For B (R-3m), the question is which biaxial strain in the (0001) plane gives a mean nearest-neighbour distance of 1.7151 Å, to within 0.0010 Å. It is answered with PBEsol calculations in VASP. Calculations are restricted to -3, -2, -1 and 0 %, with no values in between.

The first run, at 0 %, gives 1.7210 Å. −2 % is chosen next because the value is too high and stretching a crystal usually moves its atoms apart. It gives 1.7076 Å. From the last two runs, a linear estimate places the target at roughly −0.9 %. The run at −1 %, the nearest setting, yields 1.7144 Å. The result is close enough to the target, and no further runs are needed.